The question here: at what biaxial strain in the (0001) plane does the density of ZnS (P6_3mc) reach 4.14 g/cm³, within 0.01 g/cm³? We answer it with Stillinger-Weber calculations in LAMMPS. Keep in mind that the runs are limited to -1.5, 0, +1.5 and +3 %.

At +1.5 %, the first result is 4.04 g/cm³.

So far the result is too low. We know that stretching a crystal usually lowers its density. That points us to -1.5 %, and this run gives 4.15 g/cm³.

This lands close enough to 4.14 g/cm³, and we stop.

Interpolated between the runs, the setting for exactly 4.14 g/cm³ comes out near -1.23 %.